# Finding the share of Hf replaced by Zr at which HfPbO3 (P4mm) reaches a chosen band gap

Calculations with PBE in CP2K 2026.2 are used to find out which share of Hf replaced by Zr brings the band gap of HfPbO3 (P4mm) to 2.230 eV, to within 0.005 eV. The crystal structures used here had been relaxed beforehand with a different method, PBEsol. Only a fixed set of settings is available for the runs, namely 0, 25, 50, 75 and 100 %.

Starting at 75 %, the calculated value is 2.168 eV. The value is below the target. Since a single run does not show the direction, a second run at 25 % is needed, and it gives 2.213 eV. The last two results suggest, using a straight line, that the target lies at about 6 %. The run at 0 %, the nearest available setting, gives 2.239 eV. In the end, no setting meets the tolerance. The target of 2.230 eV is bracketed by the neighbouring settings 0 % and 25 %, of which 0 % is closer, giving 2.239 eV. If the result changes linearly between them, the target would be reached at about 9 %.